**Finding the share of La replaced by Lu that gives LaS (rock salt) a chosen mean nearest-neighbour distance**

At which share of La replaced by Lu does the mean nearest-neighbour distance of LaS (rock salt) come to 2.77 Å, within 0.01 Å? The following runs with PBE in CP2K 2026.2 settle this. Runs are limited to 0, 25, 50, 75 and 100 %, and no other setting can be chosen.

A first run at 25 % yields 2.89 Å. Since the result is too high and a single point says nothing about the direction, we add a run at 50 %, which gives 2.83 Å.

A linear estimate based on the last two runs points to about 75 %. At 75 %, the closest setting available, we obtain 2.77 Å. Since this is close enough to 2.77 Å, within the tolerance, no further runs are needed. The search took three runs in total.